# Searching crystals that contain tantalum for a crystal with a given density of states near the Fermi level

The task is to find which of 9 crystals that contain tantalum has a density of states near the Fermi level of 0.299 states/eV per atom, within 0.020 states/eV per atom. The density of states near the Fermi level is calculated for one candidate at a time with PBE in SIESTA. A prior relaxation with PBEsol provided the crystal structures for these calculations. Already known for every candidate is the mean atomic mass, listed here:

```
candidate           mean atomic mass (u)
TaNb2P3 (I4/mmm)                    76.6
TaCo3 (Cu3Au type)                  89.4
HfTaC (P3m1)                       123.8
TaVBe2Ga2 (P-6m2)                   64.9
LaTaGe2O6 (P4/mmm)                  56.1
TaNi3 (Pmmn)                        89.3
TaNbCN (R3m)                        75.0
ZrTa2SiC2 (P-3m1)                   84.2
TaRh3 (Cu3Au type)                 122.4
```

In crystals that contain tantalum, the density of states near the Fermi level is mostly higher when the mean atomic mass is higher, as earlier results show. The search uses this trend to pick candidates. The first run, for TaVBe2Ga2, yields a density of states near the Fermi level of 0.606 states/eV per atom. Since the value is above the target, a crystal with a lower mean atomic mass is chosen next. This is LaTaGe2O6, at 56.1 u, and it gives 0.285 states/eV per atom. This crystal is the one that was looked for, and the search ends after two runs.